For SiSn3C2 (P3m1), we want to find the biaxial strain in the (0001) plane at which the mean nearest-neighbour distance comes to 2.132 Å, within 0.001 Å. We answer this with calculations using r2SCAN+rVV10 in VASP. To answer this, we work with a short list of settings: -2.4, -1.2, 0, +1.2 and +2.4 %. No other settings can be used for the runs.

The first run, at 0 %, gives 2.126 Å.

At this point the result is too low. Here a basic fact helps us: stretching a crystal usually moves its atoms apart. Following it, we choose +2.4 % for the next run and obtain 2.137 Å.

If we draw a straight line through the last two results, it meets the target at roughly +1.3 %. We take the closest available setting, +1.2 %, and get 2.131 Å.

This run, at +1.2 %, gives 2.131 Å and so meets the target. We are done after three runs.